### Crystals that contain hafnium: selection by mean nearest-neighbour distance

Goal: among 10 crystals that contain hafnium, find one with a mean nearest-neighbour distance of 2.27 Å, within 0.02 Å. Mean nearest-neighbour distance is calculated one candidate at a time with PET-OMat-S in UPET. The table lists the known mean atomic mass of each candidate.

| candidate | structure | mean atomic mass (u) |
|---|---|---|
| Hf2Ta3C5 | R-3m | 96 |
| HfPdGe | half-Heusler | 119 |
| Li2HfNiS4 | P2/m | 47 |
| HfPd | CsCl type | 142 |
| Sr2HfNbO6 | P4/mmm | 54 |
| ZrHf4TiSi2O16 | P-4m2 | 49 |
| ZrHf5N6 | P-3m1 | 89 |
| HfAlC2 | P4/mmm | 57 |
| BaCaHf2O6 | P4/mmm | 63 |
| ZrHf2VN4 | Cmmm | 69 |

Earlier results on crystals that contain hafnium show a trend: where mean atomic mass is higher, mean nearest-neighbour distance is mostly larger. Candidates are chosen with this in mind.

Run 1, HfPdGe: 2.66 Å. This is too high, so a crystal with a lower mean atomic mass comes next: ZrHf2VN4, whose mean atomic mass is 69 u. It gives 2.22 Å. This lies below the target. A crystal with a higher mean atomic mass is tried next: ZrHf5N6, at 89 u. The result is 2.26 Å. The result is close enough to 2.27 Å, so this crystal is the one. Search finished.